**Finding the strain along [111] under uniaxial stress that gives HfC (zinc blende) a target mean nearest-neighbour distance**

We determine the strain along [111] under uniaxial stress at which the mean nearest-neighbour distance of HfC (zinc blende) reaches 2.1640 Å within 0.0002 Å, using PBEsol calculations in VASP. Runs are available at -1.2, 0, +1.2 and +2.4 % and at no intermediate values.

A first calculation at 0 % returns 2.1628 Å. Because stretching a crystal usually moves its atoms apart, a result that is too low points to +2.4 % as the next setting. This run gives 2.1639 Å. The result agrees with the target of 2.1640 Å within the tolerance, and the search is complete.